We calculate the lattice parameter b of Ta3VO10 (Pm) with PBEsol in VASP 6.6.1 at several values of the pressure, and stop when it reaches 3.6794 Å within 0.0020 Å. At present the workflow accepts just the settings 0, 2, 4, 6 and 8 GPa.

The first result is 3.7238 Å, at 0 GPa. The result so far is too high. Since pressure usually shortens the lattice parameters, the search moves to 4 GPa, which gives 3.7046 Å. A straight line through the last two runs reaches the target at about 9.3 GPa. The nearest available setting is 8 GPa, and it gives 3.6793 Å. This lies within the tolerance, and the search closes after three runs.